The volume per atom of Zn4SeS3 (Cm) as a function of share of Zn replaced by Cd

For Zn4SeS3 (Cm), we seek the share of Zn replaced by Cd at which the volume per atom equals 25.75 Å³ within 0.30 Å³, using optB88-vdW calculations in CP2K. For reference, the available settings are 0, 25, 50, 75 and 100 %, and no others.

At 0 %, the first calculation yields 21.18 Å³. Since the first run already used the outermost setting and fell short, only one side of the range is left to try. With 25 %, the value comes out at 22.59 Å³.

The last two points define a straight line that meets the target at about 81 %. At 75 %, the closest available setting, the value is 25.56 Å³. The result meets the target within the tolerance, which ends the search after three runs.